The formation energy of Ge2N2O (Cmc2_1) should come to -0.8193 eV/atom, give or take 0.0400 eV/atom. We vary the share of Ge replaced by Si and compute the formation energy with PBE in VASP. The search is limited to 25, 50, 75 and 100 %. Runs at other settings are not possible.

A first calculation at 100 % returns -1.6429 eV/atom. The first run used an end setting and gave a value that was too low. Only settings on one side remain. The next is 50 %, which gives -1.0874 eV/atom. A linear estimate from the last two runs points to about 26 %. We run the nearest setting, 25 %, and get -0.8105 eV/atom. This is within the tolerance, so the search ends.

The runs appear below in the order in which they were done.

```
share replaced (%)	formation energy (eV/atom)
100	-1.6429
50	-1.0874
25	-0.8105
```